The aim is to find, among 10 crystals that contain oxygen, a crystal whose band gap is 2.647 eV to within 0.200 eV. The band gap was computed with GLLB-SC in GPAW 26.7.0, one candidate at a time. All structures were taken from an earlier relaxation with r2SCAN+D3(BJ).

The table below lists the mean atomic mass of each candidate, which is already known.

```
candidate	mean atomic mass (u)
SnO2 (P6_3mc)	50
TeH2O3 (P1)	30
NbCl3O (P-42_1m)	43
MgH2O2 (P-3m1)	12
AgCNO (Cmcm)	37
AgCNO (P2_1/m)	37
ScHO2 (Cmc2_1)	19
CaH2O2 (P-3m1)	15
PbO (P4/nmm)	112
ZnH2O2 (P-3m1)	20
```

The choice is guided by earlier results for crystals that contain oxygen: those with a higher mean atomic mass mostly have a smaller band gap.

For the first candidate, AgCNO (Cmcm), the calculation yields a band gap of 3.537 eV. This is above the target, so we turned to SnO2, whose mean atomic mass of 50 u is higher. Its result is 4.069 eV. The rule of thumb fails for SnO2, whose result lies further from the target. The mean atomic mass alone does not determine the outcome, so we proceed with further candidates. Since the result is too high, we moved to a higher mean atomic mass and calculated PbO (112 u), obtaining 2.587 eV. This crystal satisfies the target of 2.647 eV, which ends the search.